## Searching crystals of space group R3m that contain bromine for a target band gap

The task is to find, among 8 crystals of space group R3m that contain bromine, a crystal with a band gap of 1.18 eV, to within 0.05 eV, calculating one candidate at a time with LAK in VASP 6.6.1. The starting point is a set of structures relaxed with PBEsol, a different method from the one behind these results. Each candidate's mean atomic mass is already available, as listed here:

```
candidate,mean atomic mass (u)
MnInBr3,82
BaSrBrN,80
Cs2TeI3Br3,113
Cs2SI3Br3,102
BaCaBr2F2,63
Cs2WI3Br3,119
Rb2TeBr3Cl3,72
Cs2SeI3Br3,107
```

We lean on earlier results for crystals of space group R3m that contain bromine here, which show that those with a higher mean atomic mass mostly have a smaller band gap.

We start with BaSrBrN, and its band gap comes out as 1.85 eV. The result is too high, so a crystal with a higher mean atomic mass comes next: MnInBr3, with a mean atomic mass of 82 u. It gives 2.17 eV. Contrary to the rule of thumb, MnInBr3 ends up further from the target. Clearly more than the mean atomic mass matters, but the search continues. We're above the target, so we pick Cs2SI3Br3, whose mean atomic mass of 102 u is higher. That gives 1.16 eV. That settles it: this crystal is the one we were looking for.